The question is what strain along [001] under uniaxial stress brings the volume per atom of FeCoNiPt (Pmmm) to 12.364 Å³, give or take 0.006 Å³. It is settled by PET-OMat-S calculations in UPET. No setting other than -1.6, -0.8, 0, +0.8 and +1.6 % can be run.

At 0 %, the first calculation gives 12.391 Å³. The value so far is too high. Since stretching a crystal usually gives it more volume, the next setting is -0.8 %, on the side this points to. It gives 12.364 Å³. That is within the tolerance, so the search ends here.